We want to find the pressure at which the volume per atom of Pb6Se5S (C2/m) reaches 28.5 Å³, within 0.1 Å³. To answer this, we run calculations with PBE in VASP 6.6.1. The calculations are possible at 0, 1, 2 and 4 GPa and at no other setting.

The first run, at 0 GPa, gives 29.6 Å³.

The current value is too high, and pressure lowers the volume per atom. The next setting is therefore 1 GPa. It returns 29.0 Å³.

The last two runs suggest, by a straight line, that the target lies at about 1.8 GPa. We therefore run at 2 GPa, the closest available choice, and get 28.5 Å³.

This meets the target of 28.5 Å³ within the tolerance, and the search finishes after three runs.